**On the biaxial strain in the (0001) plane required for a given density of states near the Fermi level of Ni2AsP (P-6m2)**

Calculations with LDA, performed in CP2K 2026.2, are used to determine the biaxial strain in the (0001) plane at which Ni2AsP (P-6m2) attains a density of states near the Fermi level of 0.53 states/eV per atom, to within 0.01 states/eV per atom. The set of settings at which calculations were possible is limited to 0, +1, +2 and +3 %.

The first calculation, at 0 %, gives 0.48 states/eV per atom.
A value that is too low at an extreme setting leaves only one direction open. Accordingly, +2 % was examined next, and it gave 0.55 states/eV per atom.
A straight line through the last two results reaches the target at about +1.4 %. The nearest available setting is +1 %, which gives 0.52 states/eV per atom.
The result is therefore within the tolerance, and the search concludes.